The density of ZrTiV2Co4Si4 (Pm) as a function of biaxial strain in the (001) plane

At which biaxial strain in the (001) plane does the density of ZrTiV2Co4Si4 (Pm) reach 6.12 g/cm³, within 0.02 g/cm³? This is answered here by calculations with PBE in the unnamed code. For reference, the available settings are -2, -1, 0, +1 and +2 %, and no others.

Starting at 0 %, the calculation gives 6.27 g/cm³. It is known that stretching a crystal usually lowers its density. With the current value too high, the next setting to try is +2 %, which yields 6.12 g/cm³. That is close enough to the target of 6.12 g/cm³, and the search stops here.